Candidates are 11 sheets that contain platinum. Want band gap at 1.581 eV, within 0.070 eV. PBE in VASP, one at a time.

Known from earlier runs: the mean nearest-neighbour distance of each candidate. See the table.

```
candidate,mean nearest-neighbour distance (Å)
ZrHfPtS6,2.47
HfPtTe2SeS,2.59
PtSn2SeS5,2.46
ZrHf2PtS8,2.49
HfPt2S6,2.43
Zr2HfPtTe8,2.82
Pt3Se2S4,2.43
CuPt3Se4,2.47
HfPtS4,2.45
CdPt3Se4,2.49
PtO2,2.05
```

For sheets that contain platinum, a larger mean nearest-neighbour distance mostly goes with a smaller band gap. That is from earlier results. We use it to pick the next candidate. HfPtS4 first. Result: 0.925 eV. Too low a result points to a smaller mean nearest-neighbour distance, and HfPt2S6, at 2.43 Å, is calculated next, yielding 1.569 eV. So this crystal meets the target of 1.581 eV. Search finished after two runs.